At which pressure does the volume per atom of B6PN5 (R32) reach 9.96 Å³, within 0.05 Å³? This is answered by calculations with rev-vdW-DF2 in Quantum ESPRESSO. For this question, the available settings are 0, 1, 2 and 4 GPa only.

At 0 GPa, the starting point, the result is 10.30 Å³. Result so far: too high. Physical basis for the next step: pressure lowers the volume per atom. Next setting: 1 GPa, giving 9.99 Å³. This is within the tolerance, so the search ends.